The target is an elastic constant C13 of 135.03 GPa within 4.00 GPa. Candidates are 8 crystals of space group I-4m2, calculated successively with PBEsol in VASP. Each candidate's volume per atom, taken from earlier calculations, is listed in the table.

```
candidate   volume per atom (Å³)
AlIn2Sb2As                30.635
SnSiO4                    11.212
Hg5Se2S3                  26.881
Si2Ge                     20.992
Al5SbAs4                  24.119
Zn2CdS3                   20.998
Mg3Se2S                   24.883
MgCd2Te2S                 30.526
```

Earlier results show that crystals of space group I-4m2 with a larger volume per atom mostly have a lower elastic constant C13. The selection follows this trend.

The calculation begins with AlIn2Sb2As and yields 38.50 GPa. Since the value lies below the target, we turn to SnSiO4, whose volume per atom is smaller at 11.212 Å³. It gives 145.39 GPa. Too high. A larger volume per atom is needed, so Si2Ge (volume per atom 20.992 Å³) is calculated, giving 55.94 GPa. The search ends without a match. The results so far and the guiding rule place the wanted volume per atom between 11.212 Å³ and 20.992 Å³, but no untried candidate falls in this interval. The closest result is that of SnSiO4, at 145.39 GPa.